The density of states near the Fermi level of Ti (fcc) was to be brought to 1.487 states/eV per atom, within 0.009 states/eV per atom, by choosing the pressure. Each run used LDA in Elk. Structure relaxation had been done earlier with PBEsol. Runs were possible only at 0, 4, 8 and 12 GPa.

Run 1 was made at 0 GPa and gave 1.667 states/eV per atom.

An initial value above the target, obtained at the limit of the range, left settings on only one side to try. Next was 4 GPa: 1.599 states/eV per atom.

A straight line through the two latest runs gave about 10.6 GPa for the target, so the next run was at 12 GPa, the closest available. It gave 1.484 states/eV per atom.

That met the target of 1.487 states/eV per atom within the tolerance, which closed the search.